Search over share of S replaced by Te for a chosen shear modulus of SrS (rock salt)

Which share of S replaced by Te brings the shear modulus of SrS (rock salt) to 20 GPa, give or take 1 GPa? The answer comes from PET-OMAD-S calculations in UPET. The data set covers 0, 25, 50, 75 and 100 % and no intermediate settings.

The first run, at 75 %, gives 24 GPa.
One run cannot show the direction, and this one came out too high. The next run, at 25 %, gives 29 GPa.
That step moved away from the target. Going to the other side, the run at 100 % gives 20 GPa.
That is within the tolerance. The setting sought is 100 %, with 20 GPa, found after three runs.